Finding a wanted elastic constant C33 among crystals that contain chromium

In this section I look among 13 crystals that contain chromium for one whose elastic constant C33 is 152.99 GPa, to within 20.00 GPa. Each candidate was calculated in turn with PET-OMat-S, using UPET 0.3.1.

From earlier calculations, the mean nearest-neighbour distance of each candidate is already known. I list these values in the following table.

```json
[
  {"candidate": "TiCrN", "structure": "P3m1", "mean nearest-neighbour distance (Å)": 1.9983},
  {"candidate": "VCr5Co4", "structure": "P4/mmm", "mean nearest-neighbour distance (Å)": 2.4765},
  {"candidate": "MnCrBi2", "structure": "P-3m1", "mean nearest-neighbour distance (Å)": 2.8683},
  {"candidate": "Sc2CrFeO6", "structure": "R3", "mean nearest-neighbour distance (Å)": 2.0192},
  {"candidate": "Cr6GaSi", "structure": "R-3m", "mean nearest-neighbour distance (Å)": 2.4761},
  {"candidate": "CrW3N4", "structure": "P3m1", "mean nearest-neighbour distance (Å)": 1.9400},
  {"candidate": "CrMoC2", "structure": "P4/mmm", "mean nearest-neighbour distance (Å)": 2.1170},
  {"candidate": "HfCrCN", "structure": "P3m1", "mean nearest-neighbour distance (Å)": 2.1203},
  {"candidate": "TaNbCrMoC2", "structure": "P3m1", "mean nearest-neighbour distance (Å)": 2.1030},
  {"candidate": "Sr2CrCuO4", "structure": "P4/mmm", "mean nearest-neighbour distance (Å)": 2.1657},
  {"candidate": "CrFe2Ni", "structure": "P4mm", "mean nearest-neighbour distance (Å)": 2.4438},
  {"candidate": "Ti2CrC2N", "structure": "I4mm", "mean nearest-neighbour distance (Å)": 2.0913},
  {"candidate": "MnCr3GaIn", "structure": "P4mm", "mean nearest-neighbour distance (Å)": 2.4939}
]
```

My choice is guided by earlier results for crystals that contain chromium, in which those with a larger mean nearest-neighbour distance mostly show a lower elastic constant C33.

The first candidate is MnCrBi2, with an elastic constant C33 of 70.72 GPa. Since the value falls short of the target, the next candidate should have a smaller mean nearest-neighbour distance. I chose MnCr3GaIn (2.4939 Å) and obtained 144.99 GPa. With this, I have found the crystal sought. The search took two runs.